# Adjusting biaxial strain in the (001) plane in YNiSb (half-Heusler) until the mean nearest-neighbour distance matches the target

I am searching for the biaxial strain in the (001) plane that brings the mean nearest-neighbour distance of YNiSb (half-Heusler) to 2.7234 Å, within 0.0020 Å. Each run is a PET-MAD-S 1.6+D3(BJ) calculation in UPET. I can only run the calculations at -3.6, -2.4, -1.2 and 0 %.

I started at −1.2 % and got 2.7070 Å. Result is too low. From physics, stretching a crystal usually moves its atoms apart. Next I ran 0 %, and it gave 2.7235 Å. That matches 2.7234 Å within tolerance. Done.